Using GPAW 26.7.0 with PBE, several runs were made to find the share of P replaced by C at which TaNbP2 (Pmm2) has a mean nearest-neighbour distance of 2.5038 Å, allowing a difference of 0.0200 Å. Calculations can only be carried out at the following settings: 0, 12.5, 62.5, 87.5 and 100 %.

The search starts at 62.5 %, where the result is 2.3019 Å. The value is below the target. Since a single run does not show the direction, a second run at 87.5 % is needed, and it gives 2.2714 Å.

Because the last step was in the wrong direction, 0 %, on the opposite side, is tried next. It gives 2.5431 Å. A linear estimate from the last two runs gives about 13 %. The next run is therefore made at 12.5 %, the nearest available setting, and gives 2.4615 Å. No setting gives a result within the tolerance. The settings 0 % and 12.5 % are next to each other, and the target of 2.5038 Å falls between their results. Of the two, 0 % comes closest with 2.5431 Å, and a linear interpolation places the target at roughly 6 %.